This search concerned the biaxial strain in the (0001) plane needed for AlIn2AsP2 (P3m1) to reach a strain normal to the plane of −1.561 %, within 0.200 %. The strain normal to the plane was calculated with PBE, using VASP. The calculations were restricted to the settings -3, -1.5, +1.5 and +3 %, and no other values were accessible.

At +1.5 %, the first run gave −0.769 %. At this stage the result was too high. It is known that a crystal that is stretched in a plane usually gets thinner across it, so the search moved to +3 %. There the value was −1.497 %. This met the target within the tolerance, which concluded the search.